Screening crystals of three elements by maximum zone-centre phonon frequency without LO shift

Which of 13 crystals of three elements has a maximum zone-centre phonon frequency without LO shift of 906.3 cm⁻¹, within 20.0 cm⁻¹? To find out, I calculated the maximum zone-centre phonon frequency without LO shift of the candidates one at a time with PET-OMat-S in UPET. The following table gives the bulk modulus of the candidates, taken from earlier calculations.

| candidate | structure | bulk modulus (GPa) |
|---|---|---|
| NbV2Ga | Ama2 | 152 |
| Ni5Pt3Si8 | Cm | 169 |
| Sn6BiAs3 | R-3m | 34 |
| MgTiO3 | R3c | 152 |
| ScZr2V | Pmm2 | 68 |
| Ca2Hg3Ge | R-3m | 49 |
| AlGa6Sb7 | Cm | 46 |
| Zn2CoAu | P4/mmm | 132 |
| NiCu5Sn2 | Pmm2 | 115 |
| ReW2O9 | P4/mmm | 223 |
| Mn4In5Ni | P4/mmm | 68 |
| ZrNiF6 | Fm-3m | 84 |
| Pt6SiGe2 | P-6 | 179 |

The search was guided by a trend seen in earlier results for crystals of three elements, namely that a higher bulk modulus mostly comes with a higher maximum zone-centre phonon frequency without LO shift. The search began with ScZr2V, which gave 216.1 cm⁻¹. Since this falls short of the target, I turned to a crystal with a higher bulk modulus, namely ReW2O9 (223 GPa), and obtained 906.6 cm⁻¹. That result identifies the crystal I was looking for, and no further candidates were examined.